**Searching crystals that contain oxygen for a chosen volume per atom**

We have 12 crystals that contain oxygen and want one with a volume per atom of 18.3 Å³, within 0.3 Å³. The volume per atom is calculated for one candidate at a time, with PBE using VASP.

Each candidate's mean atomic mass is known in advance. The values are as follows.

| candidate | structure | mean atomic mass (u) |
|---|---|---|
| InBiSeO2 | I4mm | 87.0 |
| La2ScInO6 | P2_1/c | 53.4 |
| GeSnO4 | I-4 | 42.6 |
| CaIrS2O | Cmcm | 62.5 |
| MgZnSiO4 | C2/m | 26.0 |
| Cd2SiO4 | I-42d | 45.3 |
| SrZrTiSnO6 | F-43m | 44.1 |
| HfS2O6 | Pa-3 | 37.6 |
| LaNbSi2O8 | I-4m2 | 34.7 |
| AlGaO3 | R3m | 28.9 |
| CsNbO3 | Amm2 | 54.8 |
| SrLa2SnO6 | R32 | 58.0 |

For crystals that contain oxygen, a higher mean atomic mass has mostly gone together with a larger volume per atom in earlier results. We use this to decide which candidate to try.

Our first choice is LaNbSi2O8, and its volume per atom turns out to be 12.1 Å³.

Below the target: a higher mean atomic mass is needed, and CaIrS2O, at 62.5 u, gives 16.6 Å³.

As the value falls short of the target, a crystal with a higher mean atomic mass is chosen next. This is InBiSeO2, at 87.0 u, and the result is 18.2 Å³.

This crystal therefore meets the target, and the search stops after three runs.